## Locating the share of Nb replaced by V at which YNb6Sn6 (P6/mmm) attains a given formation energy

Using VASP 6.6.1 with r2SCAN, we determine the share of Nb replaced by V at which the formation energy of YNb6Sn6 (P6/mmm) comes to −0.2781 eV/atom, allowing a tolerance of 0.0040 eV/atom. Runs are limited to 0, 16.7, 66.7, 83.3 and 100 %, and no intermediate settings are available.

We begin at 0 %, which gives −0.3623 eV/atom.

At the extreme setting used first, the value was too low. Settings on one side are therefore the only ones left, and 16.7 % was tried next. It gave −0.3356 eV/atom.

A linear estimate from the last two results places the target near 53 %. We therefore run at 66.7 %, the closest available setting, and obtain −0.2768 eV/atom.

The target value is thus reached within the tolerance, and the search ends at this point.